This entry seeks the biaxial strain in the (010) plane at which Y2Sc2Ga2InN7 (Imm2) has a volume per atom of 12.071 Å³. A deviation of 0.020 Å³ is accepted. The runs use MACE-MPA-0 in MACE 0.3.16. The permitted settings are -1, 0, +1 and +2 %. Runs at other settings are not possible.

The first run, at +1 %, gives 12.360 Å³. It is known that stretching a crystal usually gives it more volume. The value reached so far is too high. The next run therefore uses −1 %. Its result is 12.066 Å³. This value counts as a match for the target of 12.071 Å³. The search ends here.